A target density among crystals of space group Amm2

Using PET-OMAD-S in UPET, we calculate the density of 8 crystals of space group Amm2 one at a time until one reaches 4.1 g/cm³, within 0.2 g/cm³. For each candidate, the mean atomic mass is known in advance, as the following table shows.

| candidate | mean atomic mass (u) |
|---|---|
| Al2In2SbP3 | 62.29 |
| Ag4SiGeSb4 | 101.92 |
| TaAlCu | 90.49 |
| KNa2S3 | 30.21 |
| InAuSn | 143.50 |
| BaSrZr2O6 | 50.34 |
| PbTiO3 | 60.61 |
| Ti2AlSi3 | 34.50 |

Within crystals of space group Amm2, those with a higher mean atomic mass have in earlier results mostly shown a higher density, so the mean atomic mass serves as a guide when choosing among the candidates.

Beginning with PbTiO3, we find a density of 8.1 g/cm³. That is too high, so the next candidate should have a lower mean atomic mass: KNa2S3, with 30.21 u, which gives 2.0 g/cm³. A linear estimate based on the last two results gives a mean atomic mass of about 40.68 u, and Ti2AlSi3, with 34.50 u, is closest among the remaining candidates. Its result is 4.0 g/cm³. The search is thus finished after three runs, since this crystal is the one we set out to find.